This brief records a search for the share of Sb replaced by P that brings the entropy at 298 K of AlSb (zinc blende) to 23.0 J/(K·mol of atoms), to within 0.7 J/(K·mol of atoms), using PBE as implemented in VASP. Results can be obtained at 0, 25, 50, 75 and 100 %. Intermediate or additional settings are not available.

A first calculation is made at 75 %, with the result 24.4 J/(K·mol of atoms). The value exceeds the target, and one run alone does not indicate the direction of change. A second run at 50 % yields 27.5 J/(K·mol of atoms).

The last step went the wrong way, so 100 %, on the other side, is tried next. It gives 21.1 J/(K·mol of atoms). The results for the adjacent settings 75 % and 100 % enclose the target of 23.0 J/(K·mol of atoms), yet both lie outside the tolerance. The search thus ends without a match. The better of the two is 75 %, at 24.4 J/(K·mol of atoms). Linear interpolation between the results indicates a crossing at about 86 %.